**Adjustment of share of Se replaced by Br to set the film height of SnSe2 (sheet)**

Calculations with PBE in VASP were used to find the share of Se replaced by Br giving SnSe2 (sheet) a film height of 3.378 Å, within 0.004 Å. Only the settings 0, 4.17, 7.14 and 12.5 % were available for the runs.

The first run, at 0 %, gave 3.192 Å.

With the first run already at the end of the available settings and its result too low, only one side was left to search. The run at 7.14 % followed and gave 3.389 Å.

The runs at 0 % and 7.14 % lay on either side of the target, so 4.17 % came next, with 3.380 Å.

At 4.17 %, with 3.380 Å, the target was met after three runs.

By interpolation, 3.378 Å itself corresponded to about 4.13 %.